Here the goal is an ionisation energy of 5.21 eV, to within 0.02 eV, among 8 films that contain tellurium. I did the calculations one by one with PBE+D3 in VASP 6.6.1. I took the crystal structures from an earlier relaxation with PBEsol and did not relax them again. Here is the band gap for each candidate, taken from earlier calculations:

\begin{tabular}{lrrr}
\hline
candidate & crystal structure & film & band gap (eV) \\
\hline
Cd5TeSe2S2(100) & I-4m2 & 8.6 Å & 1.131 \\
InAuTe2(11-20) & R3m & 9.1 Å & 0.768 \\
MgZnHgTe3(11-20) & P3m1 & 6.7 Å & 1.543 \\
TeO2(001) & P4\_32\_12 & 9.3 Å & 2.465 \\
BaTe3(100) & P-42\_1m & 15.8 Å & 0.924 \\
ZnSnTeC(11-20) & R3m & 7.6 Å & 0.465 \\
Zn2CdTe2Se(11-20) & P3m1 & 8.5 Å & 1.651 \\
HgZnTe2(11-20) & R3m & 8.9 Å & 1.128 \\
\hline
\end{tabular}

For films that contain tellurium, earlier results show that those with a larger band gap mostly have a higher ionisation energy, so I used that to guide the choice.

First I calculated BaTe3(100) and got 4.95 eV.

The value is too low, so Zn2CdTe2Se(11-20) is tried next for its larger band gap of 1.651 eV. It gives 5.34 eV.

A straight line through the last two results puts the target at a band gap of about 1.409 eV. Of the candidates left, MgZnHgTe3(11-20) comes nearest with 1.543 eV, and it gives 5.19 eV.

That matches 5.21 eV, so this is the crystal I was after, found in three runs.